Picking a crystal by its surface energy from films that contain yttrium

One of 12 films that contain yttrium is wanted whose surface energy is 0.773 J/m² within 0.050 J/m². The surface energy comes from PET-OMat-S runs in UPET, one crystal per run. For every candidate, the mean nearest-neighbour distance is already available from previous calculations and is listed below.

```
candidate      crystal structure    film  mean nearest-neighbour distance (Å)
YNi2Si2(100)              I4/mmm   3.9 Å                                 2.35
YMn2GeC(100)                Cmcm   7.4 Å                                 2.08
Y2Si2O7(110)                C2/m  16.1 Å                                 1.75
NaYS2(11-20)                R-3m   8.0 Å                                 2.67
Y2ScInN4(100)             I4/mmm   7.2 Å                                 2.28
Y2Sc3N5(110)              I4/mmm   9.4 Å                                 2.24
YMnAl(100)                P4/nmm  10.5 Å                                 2.63
YSc2N3(010)                 C2/m   9.9 Å                                 2.15
NaY2ScS4(010)               C2/m   5.8 Å                                 2.65
Y4InN5(010)                 Immm   4.8 Å                                 2.29
YCdPt(110)                  I4mm   7.8 Å                                 2.88
YCo2B2(101)               I4/mmm  13.3 Å                                 2.13
```

The mean nearest-neighbour distance serves as a guide here, since earlier results for films that contain yttrium show that a larger mean nearest-neighbour distance mostly comes with a lower surface energy.

We start with Y4InN5(010) and obtain 0.834 J/m². The value exceeds the target, so the next candidate has a larger mean nearest-neighbour distance. YNi2Si2(100), at 2.35 Å, gives 1.651 J/m². YNi2Si2(100) breaks the rule of thumb: its result lies further from the target, so more than the mean nearest-neighbour distance plays a part. Since that is too high, YCdPt(110), with a larger mean nearest-neighbour distance of 2.88 Å, is next. Result: 0.795 J/m². This crystal matches the target value 0.773 J/m², so the search stops after three runs.